## Exercise: choosing from crystals that contain magnesium by transverse speed of sound

We searched among 11 crystals that contain magnesium for one with a transverse speed of sound of 1.550 km/s, within 0.100 km/s, calculating the transverse speed of sound of one candidate at a time with MACE-MPA-0 in MACE.

The table below lists the volume per atom of each candidate, taken from earlier calculations.

| candidate | structure | volume per atom (Å³) |
|---|---|---|
| Mg4ZnS5 | I4/m | 17.51 |
| CaMgAl4O8 | F-43m | 10.40 |
| Mg2TiGeS6 | R3 | 19.51 |
| Mg7Nb | Fm-3m | 21.37 |
| MgGeN2 | P3m1 | 12.50 |
| LaMg2Ge2 | P-3m1 | 25.44 |
| MgCd2HgSe4 | Pmm2 | 29.66 |
| MgCd2Co3O6 | P3m1 | 13.67 |
| MgScGa3CdO8 | R3m | 11.75 |
| MgScAu6 | P-6m2 | 18.18 |
| MgGeS3 | R-3 | 19.36 |

Among crystals that contain magnesium, earlier results showed that the transverse speed of sound was mostly lower where the volume per atom was larger. The search followed this trend.

We began with Mg2TiGeS6 and obtained 2.475 km/s. Being too high, the result led to the choice of LaMg2Ge2, a crystal with a larger volume per atom of 25.44 Å³, which yielded 2.425 km/s. The last value exceeded the target, so MgCd2HgSe4, with its larger volume per atom of 29.66 Å³, was calculated next, giving 1.611 km/s. The value was close enough to 1.550 km/s, and the search stopped with this crystal.